## Share of In replaced by Al as a route to a target lattice parameter c in In2O3 (Pbcn)

Calculations with MACE-MPA-0+D3(BJ) in MACE serve to find the share of In replaced by Al that brings the lattice parameter c of In2O3 (Pbcn) to 4.958 Å, to within 0.040 Å. Calculations are available only at 0, 12.5, 62.5, 75 and 100 %, so the answer must be chosen from these settings.

In the first run, at 75 %, the value obtained is 5.111 Å. The value is above the target. As a single point gives no direction, the next run is at 100 %, which yields 4.941 Å. The target of 4.958 Å is thereby reached within the tolerance, after two runs in total.